# Candidates for a target interlayer binding energy among sheets that contain sulfur

The task is to find which of 12 sheets that contain sulfur has an interlayer binding energy of 0.43 J/m², within 0.01 J/m². Single-candidate runs with PET-OMat-S+D3(BJ) in UPET 0.3.1 are used. Values of the layer spacing from earlier calculations are given for each candidate in the table below.

| candidate | form | layer spacing (Å) |
|---|---|---|
| WTeS | parallel, S over W | 6.43 |
| SiS2 | parallel, S over S | 6.42 |
| ZrS2 | parallel, S over a deeper S | 5.73 |
| Bi2S3 | parallel, S over Bi | 9.27 |
| SnSeS | parallel, Se over S | 6.69 |
| MoS2 | parallel, S over a hollow | 6.11 |
| In2SeS | turned 180°, Se over In | 8.22 |
| HfSeS | parallel, Se over Hf | 6.10 |
| GeSeS | parallel, S over Se | 6.54 |
| ScGaS3 | parallel, S over S | 9.55 |
| GaInSeS | parallel, Se over S | 8.67 |
| PtS2 | parallel, S over Pt | 5.26 |

Trend for sheets that contain sulfur from earlier results: larger layer spacing, mostly lower interlayer binding energy. The search follows this trend.

ZrS2 is taken first. Result: 0.39 J/m². Too low. Moving to a smaller layer spacing, PtS2 (5.26 Å) is calculated next and gives 0.43 J/m². With a deviation from 0.43 J/m² inside the tolerance, this crystal is the one sought.